A search over crystals of three elements for a given maximum zone-centre phonon frequency without LO shift

Which of 11 crystals of three elements has a maximum zone-centre phonon frequency without LO shift of 438.13 cm⁻¹, within 20.00 cm⁻¹? The maximum zone-centre phonon frequency without LO shift is calculated for one candidate at a time, with PBE in the unnamed plane-wave code.

The table below lists the mean nearest-neighbour distance of every candidate, taken from earlier calculations.

\begin{tabular}{lrr}
\hline
candidate & structure & mean nearest-neighbour distance (Å) \\
\hline
TaIrO4 & Cmmm & 2.015 \\
V3Bi3N8 & Pm & 1.942 \\
TaNb2C3 & P-6m2 & 2.273 \\
AlGa4P5 & I-4m2 & 2.383 \\
AlBiO3 & R32 & 2.036 \\
BaSb2O6 & P-31m & 2.105 \\
CrAgSe2 & R3m & 2.548 \\
Y3GaN4 & R-3m & 2.363 \\
LaCu2Si2 & I4/mmm & 2.587 \\
NiCu3Pt2 & P-3m1 & 2.596 \\
Sr3Mg3N4 & P2/m & 2.205 \\
\hline
\end{tabular}

Among crystals of three elements, a larger mean nearest-neighbour distance has mostly been found together with a lower maximum zone-centre phonon frequency without LO shift in earlier results. The search makes use of this.

1. For LaCu2Si2, taken first, the result is 367.20 cm⁻¹.
2. The result falls short of the target. The next candidate therefore has a smaller mean nearest-neighbour distance: CrAgSe2 (2.548 Å), which gives 264.39 cm⁻¹.
3. Against expectation, the result for CrAgSe2 is further from the target than before. Other factors besides the mean nearest-neighbour distance must play a role. We continue. Since the value lies below the target, Y3GaN4 follows, with its smaller mean nearest-neighbour distance of 2.363 Å. It yields 570.46 cm⁻¹.
4. A linear estimate from the last two results suggests a mean nearest-neighbour distance of about 2.443 Å. The closest remaining candidate is AlGa4P5, at 2.383 Å, which yields 445.01 cm⁻¹.

This crystal is therefore the one that was sought, and the search ends here.